Search over biaxial strain in the (001) plane for a wanted maximum zone-centre phonon frequency without LO shift in LuH2 (fluorite)

Runs with r2SCAN in the unnamed plane-wave code are to find the biaxial strain in the (001) plane at which the maximum zone-centre phonon frequency without LO shift of LuH2 (fluorite) is 1215.82 cm⁻¹, within 1.00 cm⁻¹. Settings other than 0, +0.75, +1.5 and +2.25 % cannot be run.

Beginning at 0 %: 1223.08 cm⁻¹.

With the first run at an end of the range and its value too high, only one direction is left. Running +1.5 % gives 1208.18 cm⁻¹.

The last two points, joined by a straight line, give about +0.73 %. Closest available is +0.75 %, giving 1215.75 cm⁻¹.

The target of 1215.82 cm⁻¹ is met within tolerance, so the search stops here.